### Search over biaxial strain in the (100) plane for a chosen mean nearest-neighbour distance of W3MoSe5S3 (Cm)

For W3MoSe5S3 (Cm), the biaxial strain in the (100) plane that gives a mean nearest-neighbour distance of 2.455 Å, within 0.001 Å, is sought with PBE+D3(BJ) calculations in VASP 6.6.1. Runs can be made at -1.6, -0.8, 0, +0.8 and +1.6 % and at no other settings.

At 0 %, the result is 2.460 Å. So far the result is too high, and stretching a crystal usually moves its atoms apart. The search therefore moves to -1.6 %: 2.450 Å. The last two runs, joined by a straight line, point to about -0.80 %. -0.8 % is the closest available and gives 2.455 Å. That meets the target of 2.455 Å within tolerance. The search stops here, after three runs.